Among 8 crystals of space group P3m1, we look for one with a Young's modulus of 60.0 GPa, to within 2.0 GPa. Candidates are calculated one after another with rVV10 in the unnamed code.

The following table lists the volume per atom of each candidate, known from earlier calculations.

| candidate | volume per atom (Å³) |
|---|---|
| BaAlSiH | 21.40 |
| GePbSe3 | 26.17 |
| MoSnSeS3 | 22.00 |
| CaAlSiH | 17.61 |
| HfSnSeS3 | 24.10 |
| SrAlSiH | 19.32 |
| Mo4Te7Se | 25.87 |
| TaW3Se2S6 | 19.62 |

Among crystals of space group P3m1, a larger volume per atom has mostly gone with a lower Young's modulus in earlier results. The search uses this as a guide. TaW3Se2S6 is calculated first and gives 84.1 GPa. Since the value exceeds the target, we move to a larger volume per atom and take MoSnSeS3, whose volume per atom is 22.00 Å³. The result is 59.4 GPa. This is the crystal that was looked for. The search took two runs.